**Selecting from crystals of space group I-4m2 that contain antimony by maximum atomic spin moment**

We search 8 crystals of space group I-4m2 that contain antimony for a maximum atomic spin moment of 3.61 μB, within 0.04 μB, with one PBEsol calculation in VASP per candidate.

The table lists the mean nearest-neighbour distance of each candidate from previous calculations.

```
candidate  mean nearest-neighbour distance (Å)
MnCoSb                                    2.49
MnCuSb                                    2.59
CaCoNiSb2                                 2.64
MnPdSb                                    2.66
FeSbO4                                    1.98
MnNiSb                                    2.53
ErSbO4                                    2.02
MnAuSb                                    2.74
```

Earlier results for crystals of space group I-4m2 that contain antimony show that those with a larger mean nearest-neighbour distance mostly have a larger maximum atomic spin moment, which guides the choice.

1. The first candidate, MnCoSb, gives 3.28 μB.
2. Since the result is too low, we turn to a larger mean nearest-neighbour distance and take MnCuSb (2.59 Å). It gives 3.83 μB.
3. From the last two results, a straight line suggests a mean nearest-neighbour distance of about 2.55 Å. MnNiSb, with 2.53 Å, is nearest among the rest and gives 3.63 μB.

This result is within tolerance of the target, so this is the crystal sought.